Targeting a specified density in LaAlO3 (R-3c) through control of strain along [0001] under uniaxial stress

This search seeks the strain along [0001] under uniaxial stress for which LaAlO3 (R-3c) has a density of 6.46 g/cm³, with a tolerance of 0.01 g/cm³. Each run is a PBEsol calculation performed in VASP. Within this study, a crystal can be evaluated at 0, +1, +2 and +3 % only.

The search begins at 0 %, where the result is 6.58 g/cm³.

So far the value is too high. It is known that stretching a crystal usually lowers its density. The search therefore moves to +1 %, and the result is 6.54 g/cm³.

According to a linear estimate based on the last two runs, the target should be met at about +3.0 %. At +3 %, the nearest setting that can be used, the result is 6.46 g/cm³.

This agrees with the target of 6.46 g/cm³ within the tolerance, and the search ends after three runs.